The question was which of 12 crystals that contain arsenic has a minimum direct gap of 2.27 eV, within 0.08 eV. The minimum direct gap was calculated with PBE in GPAW, for one candidate at a time. Listed below is the volume per atom of each candidate, taken from earlier calculations.

```
candidate,structure,volume per atom (Å³)
AlIn2As2P,I-4m2,26.3
AlIn3As3P,Pm,27.0
Al3BiAs2O12,C2,15.3
Al2InAs3,Imm2,25.3
HfTl2As2S6,P-3,26.7
GaB2As3,Imm2,16.8
AlGa4As5,I-4,23.9
NaSr2AsCl2,P-6m2,30.4
BeSiAs2,I-42d,19.4
Ba2NaLiAs2,P-62m,29.5
Li3As,Fm-3m,14.6
AlAsO4,I-4,17.0
```

Earlier results for crystals that contain arsenic show that those with a larger volume per atom mostly have a smaller minimum direct gap, and this was used to guide the choice of candidates. For Al2InAs3, the first candidate, the minimum direct gap came out as 0.88 eV. To bring the result up, BeSiAs2 was taken next, as its volume per atom of 19.4 Å³ is smaller. It gave 1.09 eV. Too low a result was obtained, and the next candidate, Li3As, was picked for its smaller volume per atom of 14.6 Å³. Its result is 2.26 eV. The tolerance is met, so this is the crystal that was being looked for.